The target is a maximum zone-centre phonon frequency without LO shift of 165.08 cm⁻¹ (within 0.90 cm⁻¹) for AuSn (NiAs type). Calculations with HSE12 in the unnamed code locate the required strain along [0001] under uniaxial stress. Within this study, simulations are restricted to -1, -0.5, 0, +0.5 and +1 %.

The first run, at +1 %, gives 147.59 cm⁻¹. An initial calculation at the limit of the range gave a value below the target. Only settings in one direction are therefore left, and +0.5 % follows with 151.75 cm⁻¹. Following a straight line through the latest pair of runs points to roughly -1.10 %. The calculation at -1 % returns 165.05 cm⁻¹. The result agrees with the target of 165.08 cm⁻¹ within the tolerance, and the search is complete.